At which pressure does the band gap of SiGeO4 (Cmmm) reach 2.73 eV, within 0.02 eV? Calculations with PBE in CP2K 2026.2 answer this. Runs are possible only at the following settings: 0, 2, 4, 6 and 8 GPa.

Starting at 0 GPa gives 2.43 eV. Because the first run, at the end of the range, already came out too low, the search moves to the remaining side and continues with 2 GPa: 2.53 eV. The last two runs, joined by a straight line, put the target at about 6.0 GPa. The run at 6 GPa, nearest available, gives 2.74 eV. The result is within the tolerance, and the search stops.